**Screening crystals that contain tantalum by formation energy**

Among 11 crystals that contain tantalum, the one with a formation energy of -0.687 eV/atom, within 0.100 eV/atom, is sought. The formation energy is calculated for one candidate at a time, with revPBE in GPAW.

Earlier work provides mean nearest-neighbour distance for each candidate, as listed in the following table.

```json
[
  {"candidate": "LiTaO3", "structure": "R-3", "mean nearest-neighbour distance (Å)": 1.988},
  {"candidate": "TaC", "structure": "P6_3/mmc", "mean nearest-neighbour distance (Å)": 2.150},
  {"candidate": "TaMoCN", "structure": "P3m1", "mean nearest-neighbour distance (Å)": 2.188},
  {"candidate": "TaNbC2", "structure": "P4/mmm", "mean nearest-neighbour distance (Å)": 2.246},
  {"candidate": "Li2TaSbO6", "structure": "R3", "mean nearest-neighbour distance (Å)": 1.996},
  {"candidate": "TiTaRu2", "structure": "Heusler", "mean nearest-neighbour distance (Å)": 2.721},
  {"candidate": "LiTaO3", "structure": "R3c", "mean nearest-neighbour distance (Å)": 1.973},
  {"candidate": "HfTaMo2", "structure": "P4/mmm", "mean nearest-neighbour distance (Å)": 2.829},
  {"candidate": "TiTaMo2", "structure": "P4/mmm", "mean nearest-neighbour distance (Å)": 2.783},
  {"candidate": "TaCu", "structure": "R-3m", "mean nearest-neighbour distance (Å)": 2.815},
  {"candidate": "TaMo3", "structure": "Pm-3n", "mean nearest-neighbour distance (Å)": 2.639}
]
```

The choice is guided by earlier results for crystals that contain tantalum. In these, a larger mean nearest-neighbour distance mostly went with a higher formation energy.

1. For TaMo3, taken first, a formation energy of 0.068 eV/atom is found.
2. Too high a value is found. Next comes TaNbC2, whose mean nearest-neighbour distance is smaller, at 2.246 Å. The result is -0.645 eV/atom.

The crystal sought has therefore been found.